The task is to find a crystal with a transverse speed of sound of 1.9 km/s, within 0.1 km/s, among 9 crystals of space group Pm that contain germanium. Calculations run one by one with SevenNet-0 in SevenNet. The table lists the mean atomic mass of all candidates, known beforehand.

```
candidate     mean atomic mass (u)
Ni2Pt2Si3Ge                     83
Ni2PdIrGe4                      88
Lu2SiGeO7                       51
Co5Ni3Si3Ge5                    57
GeSn5N8                         56
SiGeSn2O8                       39
NiRuSiGe                        65
Ni2Pt2SiGe3                     94
GeSn2N4                         52
```

Earlier results for crystals of space group Pm that contain germanium show a trend. Those with a higher mean atomic mass mostly have a lower transverse speed of sound. This guides the choice of the next candidate.

First: Lu2SiGeO7. Result: 3.0 km/s. The value is too high, so the search moves to a higher mean atomic mass. Ni2PdIrGe4 has 88 u, and its result is 1.6 km/s. The two latest results on a straight line point to a mean atomic mass near 80 u. Of the remaining crystals, Ni2Pt2Si3Ge is closest, with 83 u. It gives 1.9 km/s. This is the crystal that was looked for. The search ends here.